# Searching rhenium-doped crystals for a chosen maximum gap near the Fermi level

We search among 9 rhenium-doped crystals for one with a maximum gap near the Fermi level of 0.66 eV. A difference of 0.07 eV is allowed. Each candidate is calculated in turn with r2SCAN in the unnamed code. The distance to the site's neighbours of every candidate is known from earlier calculations. Here they are.

```
candidate,crystal structure,defect,mean distance to neighbours (Å)
InP,wurtzite,"Re-doped, cell of 36 atoms",2.3136
TaInO4,P2/c,"Re-doped, cell of 24 atoms",1.9743
ZnS,P6_3mc,"Re-doped, cell of 48 atoms",2.3182
MgO,rock salt,"Re-doped, cell of 54 atoms",2.1847
MgMn2O8,–,"Re-doped, sheet, cell of 33 atoms",1.7247
SrTiO3,I4/mcm,"Re-doped, cell of 40 atoms",1.9783
AlAs,zinc blende,"Re-doped, cell of 54 atoms",2.4165
Ta3N5,Cmcm,"Re-doped, cell of 48 atoms",2.0724
SnS,Pnma,"Re-doped, cell of 32 atoms",2.3726
```

We choose the next candidate with a rule from earlier results. For rhenium-doped crystals, the maximum gap near the Fermi level is mostly smaller when the distance to the site's neighbours is larger.

We start with Re-doped MgMn2O8. The result is 2.21 eV. Too high. We need a larger distance to the site's neighbours, so we take Re-doped Ta3N5 (2.0724 Å). It gives 0.77 eV. The value is above the target. Next comes Re-doped MgO, whose distance to the site's neighbours is larger at 2.1847 Å. The result is 3.40 eV. The rule of thumb did not work for Re-doped MgO. Its result lies further from the target. The distance to the site's neighbours is only part of the story. We go on. Since the result is above the target, the next candidate should have a larger distance to the site's neighbours. We pick Re-doped AlAs (2.4165 Å), which gives 0.64 eV. With this crystal the search is complete.